## Screening of crystals of four elements for a given Debye temperature

Which of 13 crystals of four elements has a Debye temperature of 200.2 K, within 10.0 K? Debye temperature is calculated for one candidate at a time with PBEsol in VASP. For each candidate, the mean nearest-neighbour distance from earlier calculations is listed below.

| candidate | structure | mean nearest-neighbour distance (Å) |
|---|---|---|
| ZnCdC2N4 | R-3m | 1.49 |
| Al2Ga2Sb3P | Pm | 2.52 |
| Pb4TeSeS2 | C2/m | 3.00 |
| Ca3Ag3SbP2 | P-6 | 2.77 |
| Ca2Mg4Te3S3 | C2/m | 2.70 |
| Ba2CuClO2 | R-3m | 2.29 |
| Cd2Hg2SeS3 | P3m1 | 2.55 |
| B4Sb2AsP | P3m1 | 2.10 |
| Mg2ZnC3N6 | C2/m | 1.47 |
| Sr2BIN2 | R-3m | 2.09 |
| Rb2IBrO6 | R3m | 2.01 |
| ZnCd2Te2S | I-4m2 | 2.60 |
| Mg2Ga3InO8 | R-3m | 2.00 |

In earlier results for crystals of four elements, mean nearest-neighbour distance and Debye temperature mostly move in opposite directions: a larger mean nearest-neighbour distance means a lower Debye temperature. This informs which candidate is tried.

For ZnCdC2N4, the first candidate, the calculation gives 339.3 K.

This is too high, so a crystal with a larger mean nearest-neighbour distance is next: Mg2Ga3InO8, with 2.00 Å. It gives 548.2 K.

The result for Mg2Ga3InO8 moved away from the target, contrary to the rule of thumb. Mean nearest-neighbour distance is therefore not the only factor. Since the value is above the target, Pb4TeSeS2 is chosen for its larger mean nearest-neighbour distance (3.00 Å). Result: 208.2 K.

This crystal fits the search, which ends after three runs.